The target is a mean nearest-neighbour distance of 3.165 Å for InAgBi (Imm2), with a tolerance of 0.002 Å. The setting varied is the strain along [010] under uniaxial stress. Each run uses PET-OMat-S in UPET. The set of possible settings was limited to -2, -1, 0, +1 and +2 %.

We begin at 0 %. The result is 3.156 Å. The value obtained so far is too low. Since stretching a crystal usually moves its atoms apart, the search moves to +1 %. This run gives 3.166 Å. The result is within the tolerance. No further runs are needed.